**Screening crystals of space group P-4m2 by volume per atom**

We look for a crystal among 10 crystals of space group P-4m2 with a volume per atom of 24.0 Å³. A result within 0.5 Å³ counts. Each candidate is calculated on its own with r2SCAN in the unnamed code. The mean atomic mass of each candidate is already known. It is listed below.

| candidate | mean atomic mass (u) |
|---|---|
| GaAlP2 | 39.7 |
| NbAlO4 | 30.6 |
| ZnSnO2 | 54.0 |
| MgCdS2 | 50.2 |
| Si4GeC3 | 27.6 |
| Zr3HfSe8 | 90.3 |
| ZrTiCo2Sb2 | 83.4 |
| ZnCuO2 | 40.2 |
| Al2WMo5 | 89.7 |
| Li4Ag2BiSb | 71.8 |

For crystals of space group P-4m2, earlier results show that the mean atomic mass and the volume per atom mostly rise together. So a higher mean atomic mass points to a larger volume per atom. I chose candidates with this in mind.

The first candidate is ZrTiCo2Sb2. Its volume per atom comes out as 17.7 Å³.

The value is too low, so the next crystal needs a higher mean atomic mass. We try Zr3HfSe8 (90.3 u) and get 24.0 Å³.

The value is close enough to 24.0 Å³. This crystal is the answer.